**MnS (NiAs type): finding the right pressure for a target lattice parameter c**

Take MnS (NiAs type). Which pressure gives it a lattice parameter c of 5.50 Å, to within 0.02 Å? We'll find out by running PBE in the unnamed plane-wave code. The choices are 0, 5, 10, 15 and 20 GPa. Those are the only settings we can run.

At 0 GPa, the result is 5.93 Å. That's our starting point. Right now we are too high. Here is the physics: pressure usually shortens the lattice parameters. That points to 5 GPa. The result is 5.80 Å. Draw a straight line through the last two runs. It hits the target at about 16.5 GPa. The nearest setting we can use is 15 GPa. There we get 5.55 Å.

That step went the right way, but not far enough. So we go further, to 20 GPa. We get 5.49 Å. That is within the tolerance. We stop here. Interpolating between runs, exactly 5.50 Å would come at roughly 19.17 GPa.